The goal is an ionisation energy of 4.3 eV, to within 0.1 eV, among 12 films with (11-20) faces that contain antimony. Candidates are calculated one after another with PBEsol in CP2K 2026.2.

Earlier calculations give the following band gaps for the candidates.

| candidate | crystal structure | film | band gap (eV) |
|---|---|---|---|
| SrZn2Sb2(11-20) | P-3m1 | 4.5 Å | 1.171 |
| HfTiCo2Sb2(11-20) | R3m | 8.4 Å | 0.162 |
| Li2TaSbO6(11-20) | R-3 | 7.8 Å | 2.079 |
| AlInSbP(11-20) | P3m1 | 4.3 Å | 1.489 |
| GaInSbAs(11-20) | P3m1 | 8.6 Å | 0.962 |
| AlInSbAs(11-20) | R3m | 4.3 Å | 1.502 |
| In2SbP(11-20) | R3m | 6.6 Å | 0.240 |
| GaSb(11-20) | wurtzite | 4.3 Å | 1.222 |
| GaIn2SbAs2(11-20) | P3m1 | 4.3 Å | 1.294 |
| In2SbAs(11-20) | P3m1 | 4.4 Å | 1.473 |
| In2B2SbP3(11-20) | – | 7 Å, Sb at the surface | 0.451 |
| GeSb2Se4(11-20) | R-3m | 7.6 Å | 0.544 |

The band gap serves as a guide here, since earlier results for films with (11-20) faces that contain antimony show that a larger band gap mostly comes with a higher ionisation energy.

We start with In2B2SbP3(11-20) and obtain 4.7 eV. Since that is too high, HfTiCo2Sb2(11-20), with a smaller band gap of 0.162 eV, is next. Result: 4.2 eV. It meets the target 4.3 eV, and the search ends with this crystal.